My goal was to find, among 12 crystals that contain lead, one whose maximum zone-centre phonon frequency without LO shift comes to 153.68 cm⁻¹ within 8.00 cm⁻¹. I ran PBEsol calculations in CP2K 2026.2 for one candidate at a time. I already had the mean atomic mass for all of them:

| candidate | mean atomic mass (u) |
|---|---|
| Pb6Te3SeS2 (Pmmm) | 147 |
| GeSn3Pb4 (Cm) | 157 |
| Ge3PbSe8 (Cmmm) | 88 |
| Ga2PbTe4 (I-4m2) | 122 |
| GePbTeS (R3m) | 110 |
| Ge2SnPb (P-4m2) | 118 |
| KBaNbPbO6 (F-43m) | 57 |
| CdPb2S3 (P-3m1) | 104 |
| GeSnPb6 (P-42m) | 179 |
| SiGe2Pb (P3m1) | 95 |
| Pb2SbI (P3m1) | 166 |
| SiPb3 (P3m1) | 162 |

Earlier results for crystals that contain lead show that those with a higher mean atomic mass mostly have a lower maximum zone-centre phonon frequency without LO shift, so I used that to guide my choice.

The first candidate was GePbTeS. Its maximum zone-centre phonon frequency without LO shift is 183.33 cm⁻¹. That was too high. I tried Ge2SnPb next, with a mean atomic mass of 118 u, which is higher, and found 201.82 cm⁻¹. This didn't follow the rule: Ge2SnPb took me further from the target. Evidently mean atomic mass doesn't decide everything, so I continued. Since the result is too high, the search turns to Ga2PbTe4, whose mean atomic mass is higher at 122 u. Its result is 218.91 cm⁻¹. With Ga2PbTe4 I ended up further from the target, which the rule of thumb didn't predict. Other factors besides mean atomic mass must matter. I kept going. To bring the value down, GeSn3Pb4 is calculated (mean atomic mass 157 u, higher): 174.03 cm⁻¹. From a linear estimate based on the last two results, the target should be near a mean atomic mass of 173 u. The closest remaining candidate is GeSnPb6, at 179 u, which gave 158.46 cm⁻¹. That makes this the crystal I was after, matching 153.68 cm⁻¹ closely enough.